The task is to find a crystal with a density of states near the Fermi level of 1.278 states/eV per atom among 13 films that contain vanadium. A result within 0.030 states/eV per atom counts. We run r2SCAN in the unnamed code, one candidate at a time. Before we start, here is the mean nearest-neighbour distance of each candidate, taken from earlier calculations.

```
candidate        crystal structure                    film  mean nearest-neighbour distance (Å)
VPt3(111)               Cu3Au type                  11.3 Å                                2.676
V2In(100)                   I4/mmm                   4.7 Å                                2.476
VNi2(100)                     Immm                   3.7 Å                                2.350
V8Pt(101)                   I4/mmm                   5.7 Å                                2.422
V3Al2WC2(11-20)               P3m1                   5.8 Å                                2.133
TiVSi4(010)                   Amm2                   3.5 Å                                2.406
VO2(110)                    rutile                   6.4 Å                                1.804
Ti3V2Si10(001)                   –  11 Å, V at the surface                                2.464
VCoB2(100)                   I-4m2                   7.4 Å                                1.937
V8Au(110)                   I4/mmm                  12.5 Å                                2.544
VIr3(311)               Cu3Au type                   5.7 Å                                2.548
VRh8(100)                        –  8 Å, Rh at the surface                                2.571
V5S4(101)                     I4/m                   5.9 Å                                2.294
```

Among films that contain vanadium, a larger mean nearest-neighbour distance mostly goes with a higher density of states near the Fermi level. This guides our choice.

First up: VCoB2(100). We get a density of states near the Fermi level of 0.619 states/eV per atom.

Since the value is too low, a crystal with a larger mean nearest-neighbour distance is chosen next. This is V8Pt(101), with 2.422 Å, and it gives 1.275 states/eV per atom.

So this is the crystal that matches the target of 1.278 states/eV per atom. The search ends.